# Memo: share of Se replaced by S needed to reach a target mean nearest-neighbour distance for MoSe2 (single layer)

Target: a mean nearest-neighbour distance of 2.47 Å for MoSe2 (single layer), within 0.01 Å. The setting varied is share of Se replaced by S, and the mean nearest-neighbour distance is calculated with PET-MAD-S 1.6 using UPET 0.3.1. Only the following settings can be checked: 0, 16.7, 66.7, 83.3 and 100 %.

A first calculation at 66.7 % returns 2.43 Å. Since the value is too low and the direction is not yet known, a second run was made at 0 %. It gives 2.53 Å. A straight line through the last two runs reaches the target at about 40 %. The nearest available setting is 16.7 %, which gives 2.48 Å. This lies within tolerance of the target of 2.47 Å, and the search ends after three runs.